Our aim is a maximum zone-centre phonon frequency without LO shift of 978.25 cm⁻¹ for NbVO5 (Cm), within 3.00 cm⁻¹. The setting to vary is the biaxial strain in the (001) plane, and each run is a PBEsol calculation in VASP. Runs can be done at -1.6, -0.8, 0, +0.8 and +1.6 %, but not at any setting in between or beyond.

Our starting point is −1.6 %, which gives 989.01 cm⁻¹.

The value from the first run, taken at one end of the settings, is too high. Settings on one side are all that is left to try. Next comes −0.8 %, giving 976.20 cm⁻¹.

This result is close enough, so no further runs are needed.